Among 11 crystals of three elements, the aim was a volume per atom of 24.6 Å³ to within 0.5 Å³. Each candidate was calculated in turn with PET-OMAD-S+D3(BJ) in UPET 0.3.1.

Each candidate's mean atomic mass, known beforehand, is listed here.

| candidate | mean atomic mass (u) |
|---|---|
| YAl5N6 (R32) | 26 |
| W3SeS5 (Cm) | 88 |
| NaHS (R3m) | 19 |
| SnSiO4 (Pmn2_1) | 35 |
| Al4GaP5 (I-4) | 33 |
| Be2BrCl3 (Cm) | 34 |
| InB7N8 (Cm) | 19 |
| ZnHgSe2 (P6_3mc) | 106 |
| Mg4Se3S (Pm-3m) | 46 |
| MgZnSe2 (P3m1) | 62 |
| GaAlN2 (Pmn2_1) | 31 |

Among crystals of three elements, earlier results had shown that the volume per atom was mostly larger where the mean atomic mass was higher. We used this to pick candidates.

The search began with GaAlN2, at 10.7 Å³.

This was too low, so the next candidate had a higher mean atomic mass: W3SeS5, at 88 u. It gave 16.9 Å³.

Since the result was too low, we chose ZnHgSe2, with a higher mean atomic mass of 106 u. It gave 24.6 Å³.

This was the crystal the search had been looking for, found after three runs.